Our goal was a mean nearest-neighbour distance of 2.4008 Å, within 0.0020 Å, for GaCuSeS (Cc). The question was which biaxial strain in the (100) plane gave this, and we found out by calculation with RPBE in SIESTA. We could only run calculations at -2.4, -1.2, 0, +1.2 and +2.4 %, so we limited the search to these settings.

The first run, at 0 %, gave 2.3871 Å. We were too low at this stage. Since stretching a crystal usually moves its atoms apart, we moved to +1.2 %, on the side that should correct this. That run gave 2.4000 Å. The value lay within the tolerance, and the search was complete after two runs.